Progress on finding the biaxial strain in the (001) plane that gives YSc2InN4 (I-4m2) the wanted mean nearest-neighbour distance

For YSc2InN4 (I-4m2) we set out to find the biaxial strain in the (001) plane at which its mean nearest-neighbour distance reaches 2.254 Å, within 0.001 Å, by calculation with SevenNet-l3i5 in SevenNet 0.13.0. Only the settings 0, +0.75, +1.5 and +2.25 % were available for runs, and no values between them have been computed.

At 0 %, the first calculation returned 2.269 Å.

After the first run, made at an extreme of the range, came out too high, the direction of the search was fixed, and the following run at +1.5 % produced 2.262 Å.

The last step went in the right direction but not far enough, so we continued further to +2.25 %, which gave 2.254 Å.

Since this is within the tolerance, the search was complete.